Which of 8 crystals of space group Amm2 that contain chlorine has a minimum direct gap of 1.44 eV, within 0.08 eV? To answer this, the minimum direct gap is calculated candidate by candidate at the rev-vdW-DF2 level using Quantum ESPRESSO. The table below lists the previously known mean atomic mass of each candidate.

```
candidate,mean atomic mass (u)
MoSiN2Cl4,36.7
KInBrCl,67.3
In2ICl,98.0
Na2ICl,52.1
In2BrCl,86.2
Li2ICl,44.1
InCuBrCl,73.4
InAgBrCl,84.5
```

Earlier results for crystals of space group Amm2 that contain chlorine indicate that those with a higher mean atomic mass mostly have a smaller minimum direct gap, and this trend guides the choice of candidates.

The search starts with Na2ICl, yielding 3.20 eV. As this exceeds the target, a crystal with a higher mean atomic mass is chosen next: In2BrCl, with 86.2 u, which gives 1.42 eV. The target is reproduced within the tolerance, and this crystal is accordingly selected.